We calculate the minimum direct gap of 14 crystals that contain tellurium with HSE06@PBE in GPAW, one candidate at a time, until one comes within 0.06 eV of 1.65 eV. Before these calculations, the crystal structures had been relaxed with PBE+D3(BJ). The following table gives the mean atomic mass of each candidate, known before the search starts.

```
candidate      structure  mean atomic mass (u)
Sb6Te6Se2S            Cm                   112
W2Mo2TeS7           P3m1                    76
AlGaTe2             P3m1                    88
Al3Ga5Te8           P3m1                    91
Mo2TeS3           Pmn2_1                    69
Al2GaInTeSe3          Cm                    75
W3MoTe2Se6            Pm                   115
BiAsTeSe2            R3m                   114
W2TeSe3           Pmc2_1                   122
Ga6In6TeSe9S2       P31m                    84
Ga5In3TeSe7           Cm                    86
Bi3SbTe5Se            Cm                   147
Al4TeSe2S             P3                    53
BiSbTe2S              Cm                   124
```

Earlier results for crystals that contain tellurium show that those with a higher mean atomic mass mostly have a smaller minimum direct gap. This guides which candidate to try next.

For Al2GaInTeSe3, the first candidate, we get 1.80 eV. Above target. Going to a higher mean atomic mass, we calculate Ga6In6TeSe9S2 (84 u) and get 1.24 eV. Going by a straight line through the last two points, the target should sit at a mean atomic mass of about 77 u. The best match still available is W2Mo2TeS7, with 76 u. Its result is 1.61 eV. That matches 1.65 eV within the tolerance, so this crystal is the one, found after three runs.